## Setting the ionisation energy of TiSn2S6 (single layer) by varying the biaxial strain in its plane

We seek the biaxial strain in its plane at which TiSn2S6 (single layer) has an ionisation energy of 6.414 eV. A deviation of 0.010 eV is accepted. The ionisation energy is calculated with PBEsol, using VASP 6.6.1. Only the settings -1.5, -0.75, 0, +0.75 and +1.5 % can be computed. Values between them are not available.

We begin at 0 %. The result is 6.350 eV. The value is too low, but one run gives no direction. A further run at -0.75 % is needed. It yields 6.289 eV. A straight line through the two latest results suggests about +0.79 %. Since +0.75 % is the nearest setting, we run there. It gives 6.407 eV. This is within the tolerance. No further run is needed.